The aim is to find, among 10 crystals that contain gallium, one with a formation energy of -0.554 eV/atom, to within 0.020 eV/atom. The formation energy is calculated with PBEsol in VASP 6.6.1, one candidate at a time. The table sets out the mean nearest-neighbour distance of every candidate, as known from earlier calculations.

```
candidate    structure  mean nearest-neighbour distance (Å)
Al3GaSb3P           Cm                                 2.52
GaCd2AgS4       Pmn2_1                                 2.37
ScGa2InN4         R-3m                                 2.18
GaSb             I-4m2                                 2.83
GaSb         NiAs type                                 2.86
Ti3GaN4           P3m1                                 1.95
AlGaIn2Se6       P-6m2                                 2.57
GaMo             P2_13                                 2.52
SrYGa8            C2/m                                 2.64
Al4Ga2SbAs5       P3m1                                 2.48
```

Earlier results for crystals that contain gallium show that those with a larger mean nearest-neighbour distance mostly have a higher formation energy, which guides the choice.

Starting with Al3GaSb3P, the calculated formation energy is -0.174 eV/atom. The last result is too high, so a crystal with a smaller mean nearest-neighbour distance comes next: ScGa2InN4, at 2.18 Å. It gives -0.546 eV/atom. Close enough to -0.554 eV/atom, so this crystal is the one looked for.